Share of F replaced by Cl needed for a chosen volume per atom in LiF (rock salt)

For LiF (rock salt), we look for the share of F replaced by Cl that brings the volume per atom to 8.091 Å³, to within 0.400 Å³, using PBEsol calculations in VASP 6.6.1. For this, the options are 0, 25, 50, 75 and 100 %, with nothing outside that list.

At 75 %, the first result is 14.539 Å³. Since the result is above the target and one run cannot show the way, the next run is at 100 %. It comes out at 16.202 Å³. The result moved the wrong way, so 25 %, on the other side, comes next. It gives 10.505 Å³. The last step went the right way but not far enough, so the next run goes further, to 0 %. It gives 8.019 Å³. That is within tolerance of the target, so the search stops here after four runs.